To find the biaxial strain in the (0001) plane at which Ti2Nb2VN5 (R3m) has a mean nearest-neighbour distance of 2.1153 Å (within 0.0007 Å), I ran a series of MACE-MPA-0 calculations in MACE 0.3.16. No settings other than 0, +0.5, +1 and +1.5 % can be used for the runs.

At 0 %, the calculation gives 2.1098 Å. Because stretching a crystal usually moves its atoms apart, and the current value is too low, the appropriate next step is +0.5 %. The run there gives 2.1133 Å. A straight line through the last two runs reaches the target at about +0.79 %. The nearest available setting is +1 %, which gave 2.1168 Å. This concludes the search without success. The results for +0.5 % and +1 % lie on either side of the target of 2.1153 Å, and no setting exists between them, but both miss the tolerance. Closest is +1 %, which gives 2.1168 Å. Linear interpolation puts the target at approximately +0.79 %.